Among 15 crystals of three elements, I looked for one with a transverse speed of sound of 1.286 km/s within 0.200 km/s, calculating the transverse speed of sound with HISS in the unnamed code for one candidate at a time. Table 1 lists the mean nearest-neighbour distance of each candidate, taken from earlier calculations.

| candidate | mean nearest-neighbour distance (Å) |
|---|---|
| BaMgGa3 (I-4m2) | 2.84 |
| Y2C3N6 (C2/m) | 1.41 |
| Cd2SeO (P-4m2) | 2.37 |
| Mg2Sc6O (Fm-3m) | 2.44 |
| BaMgAl3 (I-4m2) | 2.90 |
| TiNiGe (half-Heusler) | 2.42 |
| CaSiO3 (cubic perovskite) | 1.92 |
| ZnCd3Te4 (P3m1) | 2.76 |
| B4AsP3 (Cm) | 1.96 |
| Zn2SeO (P-4m2) | 2.17 |
| MgZnS2 (P3m1) | 2.36 |
| CsBaBr3 (Pnma) | 3.30 |
| In3BN4 (P-43m) | 1.83 |
| Y3AlO (Pm-3m) | 2.55 |
| HfTi2C3 (Immm) | 2.17 |

Earlier results for crystals of three elements show that those with a larger mean nearest-neighbour distance mostly have a lower transverse speed of sound. I used this trend to guide the choice of candidates.

The search opened with Y2C3N6, which yielded 3.753 km/s.

The result lies above the target, which calls for a larger mean nearest-neighbour distance. I took Zn2SeO, at 2.17 Å, and its calculation gave 2.563 km/s.

A linear estimate from the last two results places the target near a mean nearest-neighbour distance of 2.99 Å. The nearest remaining candidate is BaMgAl3, with 2.90 Å, which gave 3.511 km/s.

The result for BaMgAl3 moved away from the target, contrary to the rule of thumb, so the mean nearest-neighbour distance is evidently not all that matters. I continued the search nonetheless. Since the result is above the target, the next candidate was CsBaBr3, with a larger mean nearest-neighbour distance of 3.30 Å. This gave 1.235 km/s.

With this result inside the tolerance, I identified this crystal as the one sought.